Using MACE-MPA-0 in MACE 0.3.16, we look through 12 crystals of space group C222 one by one for a volume per atom of 26.127 Å³, within 0.400 Å³. The following table lists the candidates together with their mean atomic mass, known beforehand.

```
candidate    mean atomic mass (u)
Hf2CoIr3Si4                110.49
TiV2WGe8                    76.22
Zr2TiNbO8                   37.60
ZrTi2NbO8                   33.99
NiPdSn8                    111.48
AuPdSn4Sb4                 126.53
ZrHf2TaO8                   63.10
Y2FeCo3B4                   45.37
Ta2WGe6                    109.06
Hf2CO6                      51.66
ZrTi2O6                     31.44
Hf3WO8                      70.61
```

Previous results for crystals of space group C222 point to a trend: a higher mean atomic mass mostly comes with a larger volume per atom. The search follows this trend.

1. For NiPdSn8, the first candidate, the calculated volume per atom is 23.950 Å³.
2. The result is too low. Choosing a higher mean atomic mass, we take AuPdSn4Sb4, whose mean atomic mass is 126.53 u, and get 26.196 Å³.

This is the crystal in question, found after two runs.